We determine the strain along [001] under uniaxial stress at which the volume per atom of Sc2InN3 (P4/mmm) reaches 12.11 Å³ within 0.01 Å³, using r2SCAN calculations in the unnamed code. Runs are available at 0, +1.5, +3 and +4.5 % and at no intermediate values.

Initially, at 0 %, the value is 11.82 Å³.

At this stage the result is too low. It is known that stretching a crystal usually gives it more volume. The search therefore moves to +1.5 %, which yields 11.91 Å³.

Following a straight line through the latest pair of runs points to roughly +4.8 %. The calculation at +4.5 % returns 12.11 Å³.

Since this matches the target of 12.11 Å³ within the tolerance, no further runs are needed.